This section follows a search among 11 point defects in crystals that contain arsenic for a change in volume per atom of -2.1 %, within 0.2 %, in which the candidates are calculated one at a time with PET-OMat-S in UPET 0.3.1.

The table below gives the distance to the site's neighbours of every candidate, taken from earlier calculations.

\begin{tabular}{lrrr}
\hline
candidate & crystal structure & defect & mean distance to neighbours (Å) \\
\hline
PtAs2 & Pa-3 & Co-doped, cell of 24 atoms & 2.408 \\
NbAs2 & C2/m & 4.17\% Si & 2.654 \\
In4AsN3 & P-43m & P-doped, cell of 32 atoms & 2.565 \\
AlGa5As6 & P3m1 & Zn-doped, cell of 48 atoms & 2.458 \\
W2As3 & C2/m & 16.7\% Si & 2.557 \\
In3AsN2 & P6\_3mc & 16.7\% Si & 2.576 \\
Al3Ga3SbAs5 & P3m1 & P-doped, cell of 36 atoms & 2.427 \\
AlGa2AsP2 & P3m1 & 25\% Sn & 2.691 \\
GaInSbAs & P3m1 & Si-doped, cell of 36 atoms & 2.560 \\
Al6AsP5 & Cm & S-doped, cell of 36 atoms & 2.458 \\
AlGa4InAs6 & Cm & Si-doped, cell of 36 atoms & 2.442 \\
\hline
\end{tabular}

The candidates are chosen with a rule drawn from earlier results for point defects in crystals that contain arsenic, in which those with a larger distance to the site's neighbours have mostly shown a larger change in volume per atom.

The first candidate is Si-doped AlGa4InAs6, whose change in volume per atom comes out as -0.2 %. As the last result is too high, we move to Co-doped PtAs2, whose distance to the site's neighbours is smaller at 2.408 Å, and obtain -2.0 %. This is the crystal that was sought, and the search ends here.